At what strain along [010] under uniaxial stress does the density of TaW (Cmmm) reach 18.371 g/cm³, within 0.020 g/cm³? Calculations with PBEsol in VASP answer this. The available settings are -4.5, -3, -1.5 and 0 %. No others can be computed.

We start at 0 % and get 18.329 g/cm³.

The result is too low, and stretching a crystal usually lowers its density. So -1.5 % is the next setting. It yields 18.406 g/cm³.

Result of the search: no setting fits. 18.371 g/cm³ sits between the values for the neighbours -1.5 % and 0 %, and both are too far off. The nearer is -1.5 %, at 18.406 g/cm³. Joining the two results by a straight line gives about -0.8 %.